**Defect formation energy screening of aluminium vacancies against a target value**

Which of 10 aluminium vacancies has a defect formation energy of 8.9 eV, within 0.4 eV? To answer this, candidates are calculated one after another using PET-OMat-S+D3(BJ) in UPET. The candidates and their maximum shift of a host atom, as obtained in earlier calculations, are tabulated below.

```
candidate  crystal structure                                                                              defect  max. shift of a host atom (Å)
Al2GaAs3                P3m1  Al vacancy (site 1 of 2), +1% biaxial strain in the (0001) plane, cell of 53 atoms                           0.43
Al2GaInO6                 R3                                          Al vacancy (site 2 of 2), cell of 39 atoms                           0.39
Al2InP3                 P3m1                                          Al vacancy (site 2 of 2), cell of 23 atoms                           0.26
AlInSbP                  R3m                                                        Al vacancy, cell of 27 atoms                           0.46
Al4SeS3                 P3m1                                          Al vacancy (site 3 of 4), cell of 31 atoms                           1.25
ScAl2InO6                 R3                                          Al vacancy (site 1 of 2), cell of 39 atoms                           0.26
Al8Se5S3                P3m1                                          Al vacancy (site 5 of 8), cell of 47 atoms                           1.21
Ti2AlCuO6                 R3                                                        Al vacancy, cell of 39 atoms                           0.32
Al2InN3               Cmc2_1                                          Al vacancy (site 1 of 2), cell of 23 atoms                           0.24
GaAlP2                  P3m1                                                        Al vacancy, cell of 35 atoms                           0.23
```

Earlier results for aluminium vacancies show that those with a larger maximum shift of a host atom mostly have a lower defect formation energy, and this guides the choice of candidates.

1. The first candidate is the Al vacancy in Al2GaAs3, whose defect formation energy comes out at 3.7 eV.
2. The value falls short of the target, so the next candidate should have a smaller maximum shift of a host atom. The Al vacancy in Al2InN3, at 0.24 Å, gives 9.1 eV.

The Al vacancy in Al2InN3 gives 9.1 eV, close enough to 8.9 eV. The search took two runs.